Which of 9 silicon vacancies reaches a defect formation energy of 8.111 eV, within 0.400 eV? To answer this, the defect formation energy is calculated with SevenNet-0 in SevenNet 0.13.0, one candidate after another.

As a starting point, the table below collects the outward shift of the neighbours of each candidate, as obtained in earlier calculations.

```
candidate   crystal structure                                                defect  mean outward shift of neighbours (Å)
Si2GeSnO8                  Pm            Si vacancy (site 2 of 2), cell of 47 atoms                                  0.19
CoSi                    P2_13                          Si vacancy, cell of 31 atoms                                 -0.01
Y3Si2F                  P-4m2                          Si vacancy, cell of 23 atoms                                 -0.13
Si4SnC5                  P3m1            Si vacancy (site 1 of 4), cell of 29 atoms                                  0.22
CaSi2                  P4_332                          Si vacancy, cell of 23 atoms                                 -0.18
HfSi4GeN8                 I-4                          Si vacancy, cell of 27 atoms                                  0.19
Si5GeN8                   I-4            Si vacancy (site 1 of 2), cell of 27 atoms                                  0.14
Si3Ge2SnN8                 Pm            Si vacancy (site 1 of 3), cell of 27 atoms                                  0.43
Si3Ge                     R3m  Si vacancy (next to 3 Ge and 1 Si), cell of 27 atoms                                 -0.22
```

The choice of candidates is guided by earlier results for silicon vacancies, in which the defect formation energy is mostly higher where the outward shift of the neighbours is larger.

The first crystal calculated is the Si vacancy in Si3Ge2SnN8, which gives 9.174 eV. Because the value exceeds the target, the Si vacancy in Si4SnC5 is tried next, since its outward shift of the neighbours of 0.22 Å is smaller. It returns 8.174 eV. With this result, the crystal in question is identified as the one that was sought, after two runs in total.